Our question: at what strain along [110] under uniaxial stress does the density of Nb3Sb (Pm-3n) reach 8.981 g/cm³, within 0.006 g/cm³? We answer it with PET-MAD-S 1.6 calculations in UPET. Keep in mind that we cannot pick any setting we like. Runs exist for -1, 0, +1 and +2 % and nothing else.

Run one, at -1 %, gives 9.021 g/cm³. So far the value is too high. Since stretching a crystal usually lowers its density, the search moves to +1 %. That run gives 8.943 g/cm³. From a straight line through the last two results, we expect the target near 0.0 %. The nearest setting on offer is 0 %. There we get 8.982 g/cm³. That is within the tolerance, so the search ends.